At what biaxial strain in the (001) plane does the volume per atom of Ag2PbO2 (C2/c) reach 18.378 Å³, within 0.040 Å³? To be settled by PBE calculations in VASP 6.6.1. Calculations are limited to the settings -4.5, -3, -1.5 and 0 %.

First run at -4.5 %: 17.788 Å³. -1.5 % next, because the value is too low and stretching a crystal usually gives it more volume. Result: 18.372 Å³. Result at -1.5 % is 18.372 Å³, which is within tolerance. Stopping here, two runs in all.